Calculations with PBE in CP2K 2026.2 are used to find, among 14 crystals of two elements, a crystal with a minimum direct gap of 4.080 eV, within 0.200 eV. The candidates are treated one at a time. The crystal structures used in these calculations had previously been relaxed with PBEsol.

The following table lists the known mean atomic mass of each candidate.

<table>
<tr><th>candidate</th><th>structure</th><th>mean atomic mass (u)</th></tr>
<tr><td>CdSe</td><td>P6_3mc</td><td>96</td></tr>
<tr><td>GeO2</td><td>P6_422</td><td>35</td></tr>
<tr><td>K3Sb</td><td>Fm-3m</td><td>60</td></tr>
<tr><td>Nb2O5</td><td>Cmmm</td><td>38</td></tr>
<tr><td>AlF3</td><td>R-3c</td><td>21</td></tr>
<tr><td>In2O3</td><td>C2/m</td><td>56</td></tr>
<tr><td>IrAs2</td><td>P2_1/c</td><td>114</td></tr>
<tr><td>Y2O3</td><td>R-3c</td><td>45</td></tr>
<tr><td>Sc2O3</td><td>R-3</td><td>28</td></tr>
<tr><td>SiGe4</td><td>Imma</td><td>64</td></tr>
<tr><td>La2O3</td><td>P-3m1</td><td>65</td></tr>
<tr><td>SiO2</td><td>Pccn</td><td>20</td></tr>
<tr><td>Cs3Sb</td><td>Fm-3m</td><td>130</td></tr>
<tr><td>Si3Ge2</td><td>Cm</td><td>46</td></tr>
</table>

For crystals of two elements, previous results suggest that the mean atomic mass and the minimum direct gap tend to move in opposite directions: those with a higher mean atomic mass mostly have a smaller minimum direct gap. This serves as a guide in the present search. As the first candidate, K3Sb is calculated, yielding a minimum direct gap of 0.879 eV. Since the result falls short of the target, the next candidate is chosen with a lower mean atomic mass. This is SiO2, with a mean atomic mass of 20 u, and its calculation yields 5.611 eV. The straight line defined by the last two results reaches the target at a mean atomic mass of approximately 33 u. The next calculation is therefore made for GeO2, whose mean atomic mass of 35 u is closest, and gives 2.992 eV. Drawing a straight line through the two most recent results, the target corresponds to a mean atomic mass of roughly 29 u. Among the candidates left, Sc2O3, with 28 u, lies closest, and its calculation gives 4.177 eV. With this result, the crystal sought has been found, the target of 4.080 eV having been met after four runs.